The question was which of 12 crystals that contain gold had a mean nearest-neighbour distance of 2.659 Å, within 0.010 Å. We calculated the mean nearest-neighbour distance one candidate at a time, with PBEsol in the unnamed plane-wave code. The mean atomic mass was already known for every candidate. It is listed below.

```
candidate            mean atomic mass (u)
LaAuSb2 (P4/nmm)                   144.85
La3Au4Sn4 (Immm)                   152.68
BaAl2AuGe (I4mm)                    92.18
Ni3Au3Sn2 (Pmm2)                   125.55
InAu4Sn2Sb (I4/mmm)                157.73
LiCuAu2Se2 (P-6m2)                 103.73
In2AuSb2 (Aea2)                    134.03
Al3Au (P6_3/mmc)                    69.48
ZnAu2SiS4 (Pmn2_1)                  76.96
CuAu5Sn6 (P-3m1)                   146.72
InAu2Sn2Pb (R3m)                   158.90
Al8Ag3Au4Pt (P1)                    95.15
```

We relied on a trend seen in crystals that contain gold. Where the mean atomic mass was higher, the mean nearest-neighbour distance was mostly larger too. The next candidate was picked on that basis.

First came La3Au4Sn4. Its mean nearest-neighbour distance was 2.896 Å. The result was above the target. We chose Ni3Au3Sn2, whose mean atomic mass was lower at 125.55 u. It gave 2.658 Å. That result lay within the tolerance. This was the crystal looked for, found after two runs.